Screening films with (010) faces that contain oxygen for a target electron affinity

Task: find which of 11 films with (010) faces that contain oxygen has an electron affinity of 4.973 eV, within 0.200 eV. Electron affinity is calculated one candidate at a time with PBEsol in VASP 6.6.1.

The candidates and their band gaps, from earlier calculations:

```
candidate        crystal structure    film  band gap (eV)
Li2HfO3(010)                  C2/c   8.9 Å            3.2
ScOF(010)                   P2_1/c  10.2 Å            2.7
LaY3O6(010)                     Cm   5.5 Å            2.5
MgCd3O4(010)                  Amm2  13.0 Å            0.5
In2Ag3BiO6(010)               C2/m   5.1 Å            1.1
Au2O3(010)                    Fdd2   9.6 Å            0.2
SiGeO4(010)                     Pc  15.3 Å            1.6
V2O5(010)                     Pmmn  11.6 Å            1.2
MgZnO2(010)                   C2/m   4.5 Å            0.2
NaSc2AgO4(010)                C2/m   6.4 Å            2.7
ZrTiO4(010)                 P2_1/m   3.6 Å            3.5
```

Earlier results for films with (010) faces that contain oxygen mostly pair a larger band gap with a smaller electron affinity. The next candidate is chosen on that basis. Candidate one, NaSc2AgO4(010), yields 2.040 eV. The value is too low. MgCd3O4(010), whose band gap is smaller at 0.5 eV, gives 5.030 eV. The result lies within the tolerance, so the search stops at this crystal.